### Crystals of four elements: locating a crystal by its mean nearest-neighbour distance

Calculations with PBE in VASP, done one candidate at a time, were used to find which of 11 crystals of four elements has a mean nearest-neighbour distance of 2.366 Å, within 0.030 Å.

The mean atomic mass of each candidate is already known:

<table>
<tr><th>candidate</th><th>mean atomic mass (u)</th></tr>
<tr><td>NbCu3Se3S (R3m)</td><td>69.1</td></tr>
<tr><td>Mn2Ni4HgGe (R-3m)</td><td>77.2</td></tr>
<tr><td>V3GeTe5Se (Fmm2)</td><td>94.2</td></tr>
<tr><td>NdCoAuSi3 (P-6m2)</td><td>80.7</td></tr>
<tr><td>ZrCo2SnH6 (Amm2)</td><td>33.4</td></tr>
<tr><td>CuAgSnBi (Pmm2)</td><td>124.8</td></tr>
<tr><td>BaSn2PbO6 (Pmm2)</td><td>67.8</td></tr>
<tr><td>HfNbAlC (P6_3mc)</td><td>77.6</td></tr>
<tr><td>K2Si2Ge2O7 (P-3m1)</td><td>30.1</td></tr>
<tr><td>Al2InAs2N (Imm2)</td><td>55.4</td></tr>
<tr><td>La2SnPbO6 (R-3)</td><td>70.0</td></tr>
</table>

In crystals of four elements, the mean atomic mass and mean nearest-neighbour distance have mostly moved together in earlier results: a higher mean atomic mass, a larger mean nearest-neighbour distance. That is used to pick the next candidate. Al2InAs2N first: 2.278 Å. That is below target. Next is BaSn2PbO6, with a higher mean atomic mass of 67.8 u. Result: 2.207 Å. The rule of thumb fails for BaSn2PbO6: its result is further from the target, so mean atomic mass is not all that counts. Since the value is too low, a higher mean atomic mass is needed. HfNbAlC, with 77.6 u, gives 2.386 Å. That is close enough to 2.366 Å to be within the tolerance, so this crystal is the one sought.